Elastic constant C44 of crystals of two elements: search for a target value

The elastic constant C44 was to come to 61 GPa, within 2 GPa, for one of 11 crystals of two elements. The candidates were calculated singly with CHGNet 0.3.0 in the chgnet package.

The candidates, with their volume per atom from earlier calculations, were as follows.

```
candidate	structure	volume per atom (Å³)
Be5Au	F-43m	9.6
CoGe	CsCl type	12.2
ScPt	CsCl type	18.1
Mg2Pb	antifluorite	27.9
YHg	CsCl type	26.0
LiAg	CsCl type	16.3
FeNi	P4/mmm	11.2
NbN	I4_1md	11.1
GaSb	wurtzite	29.8
GaPt3	Cu3Au type	15.4
SiC	zinc blende	10.5
```

Earlier results for crystals of two elements showed that those with a larger volume per atom mostly had a lower elastic constant C44. This guided the choice of candidates.

1. First, GaSb was calculated: 2 GPa.
2. The value was below the target. A smaller volume per atom was needed, and FeNi, at 11.2 Å³, gave 54 GPa.
3. The result was too low. Next came SiC, with a smaller volume per atom of 10.5 Å³, which gave 68 GPa.
4. Since the value exceeded the target, NbN, with its larger volume per atom of 11.1 Å³, was taken next, giving 62 GPa.

This one fell within the tolerance and was taken as the result of the search for 61 GPa.